# Finding a target mean nearest-neighbour distance among crystals that contain germanium

This search looked among 12 crystals that contain germanium for one with a mean nearest-neighbour distance of 2.4070 Å, within 0.0300 Å. Candidates were calculated one after another using SevenNet-l3i5 in SevenNet 0.13.0.

The table below gives the known mean atomic mass of each candidate.

| candidate | structure | mean atomic mass (u) |
|---|---|---|
| Hf2GeSnO8 | P2 | 56.36 |
| HfVNi4Pd2Ge4 | I4mm | 80.63 |
| Li4Ti2SiGeO10 | P-4m2 | 21.34 |
| GeCO4 | I-4 | 24.77 |
| Pt2SiGe | P2_1/m | 122.72 |
| HfW2GeO8 | P4/mmm | 62.23 |
| ZrSiGeS6 | P2 | 42.70 |
| SiGeO4 | C2 | 27.45 |
| TiCo6SiGe5 | P6mm | 60.98 |
| Si6Ge5Sn | P31m | 54.20 |
| Si2GeSnO8 | Pm | 31.29 |
| Ga2SiGeO7 | Cm | 32.01 |

In earlier results for crystals that contain germanium, those with a higher mean atomic mass mostly also had a larger mean nearest-neighbour distance, and this trend guided the search.

ZrSiGeS6 was taken as the first candidate. Its mean nearest-neighbour distance was 2.2103 Å. This was too low, so a crystal with a higher mean atomic mass came next: TiCo6SiGe5, with a mean atomic mass of 60.98 u. It gave 2.4223 Å. The target of 2.4070 Å was met by TiCo6SiGe5, at 2.4223 Å, after two runs.